Calculations with MACE at the MACE-MPA-0 level are employed to determine the strain along [0001] under uniaxial stress at which the volume per atom of HfRhGe (P-62m) equals 16.684 Å³ within 0.010 Å³. In practice this question can only be addressed at -2, -1, 0, +1 and +2 %, since these are the only settings at which runs are possible.

A calculation at 0 % provides the starting value of 16.633 Å³. The result so far was too low, and since stretching a crystal usually gives it more volume, the next run used +2 %, which gave 16.739 Å³.

Linear estimation from the two most recent results places the target near +1.0 %. The closest setting on offer is +1 %, where the result is 16.684 Å³. Since this meets the target of 16.684 Å³ within the tolerance, the search ended here, having required three runs in all.

Taken together, these calculations are summarized below in the order in which they were made.

| strain (%) | volume per atom (Å³) |
|---|---|
| 0 | 16.633 |
| 2 | 16.739 |
| 1 | 16.684 |